We sought the share of B replaced by Ga at which BP (zinc blende) had a Young's modulus of 163.4 GPa, within 10.0 GPa, and answered the question with PBEsol in VASP 6.6.1. No settings other than 0, 25, 50, 75 and 100 % could be used for the runs.

A first run was made at 50 %. It gave 203.4 GPa.

The value was too high. Since one run alone did not indicate the direction, a second one followed at 100 %, giving 132.7 GPa.

A linear estimate from the last two runs placed the target near 78 %. The run was made at the nearest available setting, 75 %, and gave 159.7 GPa.

This result met the target of 163.4 GPa within the tolerance, which ended the search after three runs.

The entries in the table below follow the sequence in which the calculations were performed.

| share replaced (%) | Young's modulus (GPa) |
|---|---|
| 50 | 203.4 |
| 100 | 132.7 |
| 75 | 159.7 |